This section searches for the share of Mg replaced by Zn that gives Mg2GeO4 (spinel) a band gap of 1.650 eV, with a tolerance of 0.060 eV. All runs use vdW-DF-C09, as implemented in SIESTA 5.4.2. Calculations are available only at 0, 25, 50, 75 and 100 %.

At 25 %, the first run yields 2.128 eV.

Being above the target, this result alone does not show which way to move. A run at 0 % gives 2.888 eV.

A straight line through the two latest runs meets the target at roughly 41 %. The next run is therefore at 50 %, the nearest available setting, giving 1.784 eV.

The last step went in the right direction but not far enough, so the next run is at 100 %. It gives 1.324 eV.

A straight line through the last two runs reaches the target at about 65 %. The nearest available setting is 75 %, which gives 1.490 eV.

The search ends without a match. Settings 50 % and 75 % are neighbours and bracket 1.650 eV, yet both results fall outside the tolerance. The nearest result is 1.784 eV, from 50 %, and a straight line between the two gives the target at roughly 61 %.

All runs from this section are summarized below in chronological order.

```
share replaced (%)  band gap (eV)
25                          2.128
0                           2.888
50                          1.784
100                         1.324
75                          1.490
```